At which biaxial strain in the (0001) plane does the density of HfNb4C3 (P6_3/mmc) come to 9.134 g/cm³, within a tolerance of 0.030 g/cm³? This is established through calculations with PET-OMAD-S using UPET 0.3.1. Only the settings -3, -1.5, 0, +1.5 and +3 % are accessible to calculation.

An initial calculation at +1.5 % yields 8.870 g/cm³.

It is known that stretching a crystal usually lowers its density. As the value at this stage is too low, the search proceeds to 0 %, which gives 9.030 g/cm³.

A straight line through the last two runs reaches the target at about -1.0 %. The nearest available setting is -1.5 %, which gives 9.198 g/cm³.

No available setting reproduces the target of 9.134 g/cm³ within the tolerance. It lies between the results for the neighbouring settings -1.5 % and 0 %, of which -1.5 % comes closer, giving 9.198 g/cm³. A straight line through the two results reaches the target at approximately -0.9 %.